For CuAuPd4Sn2 (Pmmm), the biaxial strain in the (001) plane is sought at which the mean nearest-neighbour distance equals 2.6859 Å to within 0.0050 Å. The calculations use HSE06 in the unnamed code. The available settings are limited to -4.5, -3, -1.5 and 0 %, and no runs can be made at other values.

The first run, at 0 %, gives 2.7849 Å.

It is known that stretching a crystal usually moves its atoms apart. With the current value too high, this points to -1.5 % as the next setting, which gives 2.7641 Å.

The last step went the right way but not far enough, so the next run is at -3 %. It gives 2.7256 Å.

A straight line through the last two runs reaches the target at about -4.5 %. The nearest setting available is -4.5 %, which gives 2.6859 Å.

The target is 2.6859 Å, and this result falls within the tolerance. The search ends after four runs.